**Screening crystals that contain arsenic for a target volume per atom**

The question is which of 10 crystals that contain arsenic has a volume per atom of 35.38 Å³, within 0.20 Å³. The volume per atom is calculated one candidate at a time with PBEsol in VASP. The known mean atomic mass of each candidate is given in the following table.

```
candidate,structure,mean atomic mass (u)
Al2Ga4Sb3As3,Cm,77
Al2GaInSbAsP2,Cm,62
Al3Ga2In3As6P2,Pm,67
AlIn3AsP3,P3m1,67
Al3CuAs2Te2,P-4m2,69
GaIn4As2P3,R3m,77
HgPbAsBr,R3m,141
Na2Li2AsBr,R3m,36
Ga2BAsP2,I-4m2,48
Al3GaIn2Sb5As,Cm,89
```

For crystals that contain arsenic, earlier results link the mean atomic mass and the volume per atom. Where the mean atomic mass is higher, the volume per atom is mostly larger. This guides the selection.

1. We start with Na2Li2AsBr. The calculation gives 25.24 Å³.
2. Too low, so we move to a higher mean atomic mass. The candidate is Al3GaIn2Sb5As, at 89 u. The calculation yields 29.76 Å³.
3. This is too low. A crystal with a higher mean atomic mass is next: HgPbAsBr, with 141 u. It gives 35.40 Å³.

The tolerance is met by this crystal. The search took three runs in total.